The problem is to find the number of layers at which the minimum direct gap of WSeS (P-3m1) reaches 2.87 eV, within 0.01 eV. Calculations with PBE0@PBE in GPAW are used to answer it. The crystal structures used here had previously been relaxed with PBE+D3(BJ). The search is restricted to the settings at which runs can be performed, namely 1, 2, 3 and 5 layers.

Starting at 1 layer, we obtain 2.99 eV. The first run was made at the extreme setting, and the value obtained is too high. Only settings on one side remain, so 2 layers is taken next. It gives 2.91 eV.

The last step went in the right direction but not far enough, so we go further, to 3 layers. This gives 2.89 eV. Since the last step moved toward the target without reaching it, we continue to 5 layers, where the result is 2.87 eV. This lies within the tolerance of the target, and the search ends here after four runs.